The question is which of 15 crystals of three elements has a mean nearest-neighbour distance of 2.0119 Å, within 0.0400 Å. The mean nearest-neighbour distance is calculated for one candidate at a time with PBE in VASP. Known values of the mean atomic mass for the candidates are as follows.

| candidate | mean atomic mass (u) |
|---|---|
| Mg4CdO5 (Cm) | 28.96 |
| Co2AgRu (P3m1) | 81.70 |
| CrFeO3 (R32) | 31.17 |
| InBiO3 (R32) | 74.36 |
| Ti2CN (Pmmm) | 30.44 |
| Fe5CuRh4 (P4/m) | 75.44 |
| Zr2CN (Pmmm) | 52.12 |
| BeAu4Se6 (R-3m) | 115.52 |
| InAg2Au (P4/mmm) | 131.88 |
| GePbI4 (C2/m) | 131.24 |
| Si3GeO8 (P-4) | 23.74 |
| Ba4PdO6 (R-3c) | 68.34 |
| SrCrO2 (P4/mmm) | 42.90 |
| In2TeS (Cm) | 97.32 |
| GaBiO4 (P3_121) | 57.12 |

In earlier results for crystals of three elements, the mean atomic mass and the mean nearest-neighbour distance mostly rise together, a higher mean atomic mass corresponding to a larger mean nearest-neighbour distance. This trend directs the search.

Starting with In2TeS, one obtains 2.6653 Å. Too high a result calls for a lower mean atomic mass. The candidate SrCrO2, at 42.90 u, gives 2.1512 Å. A straight line through the two latest results reaches the target at a mean atomic mass near 28.15 u. With 28.96 u, Mg4CdO5 is the nearest remaining candidate and gives 2.0108 Å. Since this crystal matches the target of 2.0119 Å, the search concludes with it.